A search among crystals of two elements for a given entropy at 298 K

Among 14 crystals of two elements, we look for an entropy at 298 K of 23.7 J/(K·mol of atoms), within 0.9 J/(K·mol of atoms), and run PET-OMAD-S in UPET on one candidate at a time.

Each candidate already has a calculated mean nearest-neighbour distance, shown in the table.

\begin{tabular}{lr}
\hline
candidate & mean nearest-neighbour distance (Å) \\
\hline
Ge3C (P-4m2) & 2.1541 \\
SrAl2 (cubic Laves) & 3.0630 \\
Nb2Mo (I4/mmm) & 2.7512 \\
CrSi2 (P6\_222) & 2.4538 \\
TaNb3 (Fm-3m) & 2.8374 \\
MgCd (Pmma) & 2.9969 \\
BeF2 (P3\_121) & 1.5530 \\
CaSi2 (P4\_332) & 2.5917 \\
Ag3Pt (Cu3Au type) & 2.8322 \\
HfO2 (P2\_1/c) & 2.0639 \\
TaPt (Pmma) & 2.7831 \\
ZrSi2 (Cmcm) & 2.5670 \\
SrO (rock salt) & 2.5622 \\
YGa (Cmcm) & 2.8012 \\
\hline
\end{tabular}

Among crystals of two elements, a larger mean nearest-neighbour distance mostly goes with a higher entropy at 298 K, according to earlier results. The search uses this to pick the next candidate. TaPt comes first and gives 37.9 J/(K·mol of atoms). The result exceeds the target. We therefore pick HfO2, whose mean nearest-neighbour distance is smaller at 2.0639 Å, and obtain 18.8 J/(K·mol of atoms). A linear estimate from the last two results suggests a mean nearest-neighbour distance of about 2.2484 Å. Among those left, Ge3C is nearest, at 2.1541 Å. Its result is 24.2 J/(K·mol of atoms). The search therefore ends with this crystal after three runs.